Selecting from crystals that contain platinum by minimum direct gap

This search looks through 11 crystals that contain platinum for a minimum direct gap of 1.317 eV, within 0.030 eV. I ran PBE calculations in CP2K for one candidate after another.

The table below gives the mean nearest-neighbour distance of each candidate, taken from earlier calculations.

| candidate | structure | mean nearest-neighbour distance (Å) |
|---|---|---|
| PtSi3P2 | P1 | 2.30 |
| HgPtSe2 | C2/m | 2.49 |
| Li4PdPtF12 | R-3m | 1.97 |
| PtP2 | Pa-3 | 2.27 |
| Sr3CdPtO6 | R-3c | 2.24 |
| Cs2Pd2PtS4 | Fmmm | 2.68 |
| TiPtGe | half-Heusler | 2.60 |
| PtSnS | P2_13 | 2.54 |
| PtPbCl6 | R-3m | 2.43 |
| Rb2PtI6 | Fm-3m | 3.03 |
| PtPbBr6 | R-3m | 2.59 |

Among crystals that contain platinum, earlier results indicate that a larger mean nearest-neighbour distance usually comes with a smaller minimum direct gap. This tells me which candidate to try.

My first calculation was for Li4PdPtF12. It gave 1.645 eV. Since the value exceeds the target, I took Sr3CdPtO6, whose mean nearest-neighbour distance is larger at 2.24 Å. The result was 2.103 eV. Contrary to the rule of thumb, Sr3CdPtO6 lies further from the target. The mean nearest-neighbour distance is evidently not all that counts, and I went on with further candidates. To bring the value down, I picked Cs2Pd2PtS4, with a larger mean nearest-neighbour distance (2.68 Å), and got 1.315 eV. This crystal is the one I was looking for.